Using the unnamed code with r2SCAN, 14 crystals that contain tin are screened one at a time for a minimum direct gap of 1.63 eV, within 0.09 eV. Below are the candidates with their formation energy, obtained in earlier calculations.

```
candidate,structure,formation energy (eV/atom)
WSnO5,I4mm,-1.85
GeSnO4,C2/m,-1.53
SiGeSn2O8,Cmmm,-2.01
Ba2SnO4,Pnma,-2.46
SnSe2,I-42d,-0.39
MgScGaSnN4,Pm,-0.82
GeSn5N8,I-4,0.19
Zn6SnO8,Fm-3m,-1.54
GeSn3O8,I-42m,-1.71
CdSnO3,R32,-1.60
SiSnC2,P3m1,0.34
Sr2HfSnO6,C2/m,-3.08
TiSnO4,I4_1md,-2.55
HfGe2SnO8,I-4,-2.28
```

Guided by earlier results for crystals that contain tin, where a higher formation energy mostly came with a smaller minimum direct gap, the search picks candidates accordingly.

1. HfGe2SnO8 was calculated first and gives 3.17 eV.
2. That is too high, so a crystal with a higher formation energy is next: MgScGaSnN4, with a formation energy of -0.82 eV/atom. It gives 1.67 eV.

Since this crystal fits, the search stops after two runs.